# Target minimum direct gap of Hf3TeS5 (single layer) and the corresponding biaxial strain in its plane

For Hf3TeS5 (single layer), the biaxial strain in its plane that brings the minimum direct gap to 1.47 eV within 0.02 eV was sought through calculations with PBE in GPAW. Calculations can be performed only at the following settings: 0, +1.5, +3 and +6 %.

A first run was made at 0 % and gave 1.44 eV. With the first run placed at the end of the range and its value found to be too low, the settings on one side were excluded. The calculation at +3 % followed and gave 1.59 eV.

With the target enclosed by the runs at 0 % and +3 %, the setting +1.5 % was chosen in between. It yielded 1.52 eV. Between 0 % and +1.5 %, two neighbouring settings, the target of 1.47 eV is passed, but neither result lies within the tolerance. The nearer one belongs to 0 % and amounts to 1.44 eV. On a straight line between the two, the target would be reached at about +0.6 %.

In the following table, each run is listed in the order of its execution.

| strain (%) | minimum direct gap (eV) |
|---|---|
| 0 | 1.44 |
| 3 | 1.59 |
| 1.5 | 1.52 |